Crystals that contain calcium screened by elastic constant C11

This search looked among 12 crystals that contain calcium for one with an elastic constant C11 of 25 GPa, within 6 GPa. Candidates were calculated one after another using PBEsol in the unnamed code. For each candidate, the volume per atom from earlier calculations is given here.

| candidate | structure | volume per atom (Å³) |
|---|---|---|
| CaGaInTe4 | I-4 | 32.026 |
| Ca6SiGeO2 | P4/mmm | 20.285 |
| CaLi | CsCl type | 30.568 |
| Ca3La3CdPb | R-3m | 31.266 |
| Ca6SnBiN2 | Fm-3m | 22.672 |
| CaCdSnH2 | P3m1 | 17.228 |
| BaCa3 | Fm-3m | 43.935 |
| SrCaTi2O6 | P4/mmm | 11.557 |
| Ca2AlAgTe4 | I-42m | 35.983 |
| SrCaCu2P2 | P-3m1 | 18.916 |
| CaPd | CsCl type | 20.863 |
| CaSn3Se3S | Pm-3m | 25.508 |

Among crystals that contain calcium, a larger volume per atom mostly went with a lower elastic constant C11 in earlier results, and the search made use of this. First, CaCdSnH2 was calculated, giving 84 GPa. The result was above the target, and the next candidate was chosen with a larger volume per atom. This was Ca6SnBiN2 (22.672 Å³), which gave 114 GPa. Ca6SnBiN2 did not follow the rule of thumb, and its result lay further from the target. The volume per atom was thus not all that counted, and the search went on. Being too high, this pointed to a crystal with a larger volume per atom. The choice was Ca3La3CdPb, with 31.266 Å³, and it gave 59 GPa. A linear estimate from the last two results placed the target near a volume per atom of 36.579 Å³. The closest remaining candidate was Ca2AlAgTe4, at 35.983 Å³, which gave 37 GPa. To bring the value down, a larger volume per atom was needed. BaCa3, with a volume per atom of 43.935 Å³, came next and gave 20 GPa. This crystal satisfied the target within the tolerance, and no further candidates were checked.